The strain along [0001] under uniaxial stress at which the volume per atom of In6WO12 (R-3) reaches 12.503 Å³, within 0.008 Å³, is determined from r2SCAN calculations performed with VASP. Only the settings 0, +1.2, +2.4 and +3.6 % were accessible to the calculations.

At 0 %, a value of 12.398 Å³ is obtained. Because stretching a crystal usually gives it more volume and the current value was too low, +1.2 % was chosen for the next run, giving 12.448 Å³.

A straight line through the last two runs reaches the target at about +2.5 %. The nearest available setting, +2.4 %, gives 12.502 Å³. This result is within the tolerance, so the search was concluded.